## A crystal of required minimum direct gap, sought among crystals that contain sulfur

The task is to find, among 15 crystals that contain sulfur, one with a minimum direct gap of 2.172 eV to within 0.060 eV. Candidates are calculated one by one with PBE0@PBE in GPAW. Before these calculations, the structures were relaxed with PBE+D3(BJ). For all candidates the mean atomic mass is available in advance:

| candidate | mean atomic mass (u) |
|---|---|
| P2S3 (P-1) | 31.63 |
| ZrHf3S8 (P-3m1) | 73.60 |
| Bi4Se3S3 (C2/m) | 116.90 |
| WSeS (P-6m2) | 98.29 |
| Sn4SeS7 (P3m1) | 64.85 |
| PtSnSe2S2 (P2/m) | 89.31 |
| Ga4In4Se5S3 (P3m1) | 76.83 |
| W4Se3S5 (Pm) | 94.38 |
| WMo3S8 (Pmm2) | 60.68 |
| MgZnS10 (C2/m) | 34.19 |
| Al2Ga5InS8 (P3m1) | 48.37 |
| ZrHf2S6 (R-3) | 71.17 |
| Ga3In9TeSe6S5 (P31m) | 83.51 |
| Ga4TeSe2S (P2/m) | 74.56 |
| W3MoSe4S4 (Cm) | 90.97 |

Earlier results for crystals that contain sulfur show that those with a higher mean atomic mass mostly have a smaller minimum direct gap. This guides the choice of candidate. For W3MoSe4S4, the first candidate, the minimum direct gap comes out at 2.482 eV. The result exceeds the target. The next candidate is therefore WSeS, whose mean atomic mass is higher at 98.29 u, and it yields 2.163 eV. This crystal meets the target within the tolerance and is the one sought, found after two runs.